Tuning the mean nearest-neighbour distance of Cs2SiP2 (Ibam) by share of P replaced by As

We seek the share of P replaced by As that brings the mean nearest-neighbour distance of Cs2SiP2 (Ibam) to 2.839 Å. The tolerance is 0.009 Å. Calculations use PBEsol in GPAW. Calculations are available only at 0, 25, 50, 75 and 100 %.

The search begins at 50 %, with a result of 2.794 Å. The value lies below the target. A second run, at 25 %, gives 2.772 Å and shows the direction.

This step went in the wrong direction. At 75 %, on the other side, the result is 2.814 Å. The value moved the right way but not far enough. Going on to 100 % gives 2.858 Å. Results for 75 % and 100 % enclose the target of 2.839 Å. These settings are neighbours, and both miss the tolerance. The best result is 2.858 Å, for 100 %. Interpolating linearly gives an estimate of about 89 %.